This search goes through 12 crystals of space group Imm2 to find one with a longitudinal speed of sound of 4.54 km/s within 0.20 km/s. The calculations use GFN1-xTB in tblite, one crystal at a time. Earlier calculations provide the volume per atom for every candidate, as summarised below.

```
candidate  volume per atom (Å³)
Si4SnC5                    11.6
Al2In3P5                   24.2
AlGa2As2P                  22.7
Ge9Pb                      25.7
Si8GeC                     19.6
Ga5As4N                    21.3
Si3GeSn2                   25.5
In5As3P2                   27.4
GaIn4AsP4                  25.8
Al5AsP3N                   19.5
Al5SbP4                    21.9
In5AsP3N                   24.7
```

In earlier results for crystals of space group Imm2, crystals with a larger volume per atom were mostly found to have a lower longitudinal speed of sound. This is taken into account when selecting the next candidate. For Si4SnC5, the first crystal calculated, the result is 9.25 km/s. The result lies above the target. We therefore move to a larger volume per atom and calculate Al2In3P5 (24.2 Å³), which yields 5.36 km/s. A straight line through the last two results places the target at a volume per atom of about 26.9 Å³. The closest remaining candidate is In5As3P2 (27.4 Å³), which gives 3.98 km/s. Following a straight line through the last two results, the target should lie near a volume per atom of 26.1 Å³. The closest remaining candidate, GaIn4AsP4 at 25.8 Å³, gives 4.60 km/s. This crystal is the one sought, and the search ends with four runs in total.